Aim: to find which of 9 crystals that contain hafnium has a formation energy of -1.980 eV/atom, within 0.090 eV/atom. The formation energy is calculated with PBEsol in VASP, one candidate at a time.

The table below lists the mean nearest-neighbour distance of each candidate, taken from earlier calculations.

| candidate | structure | mean nearest-neighbour distance (Å) |
|---|---|---|
| HfGa4Si2GeO14 | Cm | 1.75 |
| Zr3Hf2N5 | I4/mmm | 2.25 |
| MgHfZnSnO6 | R3 | 2.01 |
| Hf4TiN5 | C2/m | 2.20 |
| HfMoAs4 | Cm | 2.60 |
| Hf2GeO6 | Immm | 2.11 |
| Hf2NbWO8 | Immm | 2.03 |
| HfNiPd2Si4 | Pm | 2.44 |
| HfNb2O6 | I4/mmm | 2.15 |

The choice is guided by earlier results for crystals that contain hafnium: in most of them, a larger mean nearest-neighbour distance is accompanied by a higher formation energy.

The calculation of HfMoAs4, as first candidate, yields -0.524 eV/atom.

This is too high, so a crystal with a smaller mean nearest-neighbour distance is taken next: Zr3Hf2N5, with 2.25 Å. It gives -1.973 eV/atom.

This crystal meets the target of -1.980 eV/atom, which concludes the search after two runs.